Task: find which of 11 single layers has an in-plane Young's modulus of 79.7 N/m, within 2.0 N/m. In-plane Young's modulus is calculated one candidate at a time with PBEsol in the unnamed plane-wave code.

The candidates and their mean nearest-neighbour distances, from earlier calculations:

| candidate | mean nearest-neighbour distance (Å) |
|---|---|
| InSbTe3 | 2.94 |
| Ga2In2Te3Se | 2.65 |
| Ga2SeS | 2.36 |
| Sc2TeSeS | 2.63 |
| ZrSnTeSe2S | 2.65 |
| HfTiS4 | 2.44 |
| Pd2TeSe | 2.50 |
| NbWS4 | 2.41 |
| PbBr2 | 3.03 |
| ZrVS4 | 2.40 |
| GaInTe2 | 2.68 |

In earlier results for single layers, the mean nearest-neighbour distance and the in-plane Young's modulus mostly move in opposite directions. A candidate with a larger mean nearest-neighbour distance is therefore expected to have a lower in-plane Young's modulus.

NbWS4 is calculated first and gives 119.5 N/m.

The value is too high. GaInTe2, whose mean nearest-neighbour distance is larger at 2.68 Å, gives 49.0 N/m.

Estimating linearly, the target corresponds to a mean nearest-neighbour distance of about 2.56 Å. Pd2TeSe, at 2.50 Å, is run next and gives 22.2 N/m.

For Pd2TeSe, the result departs from the target despite its mean nearest-neighbour distance. The search goes on. HfTiS4 follows, chosen for its smaller mean nearest-neighbour distance of 2.44 Å. Result: 80.4 N/m.

This is close enough to 79.7 N/m. The crystal sought has been found after four runs.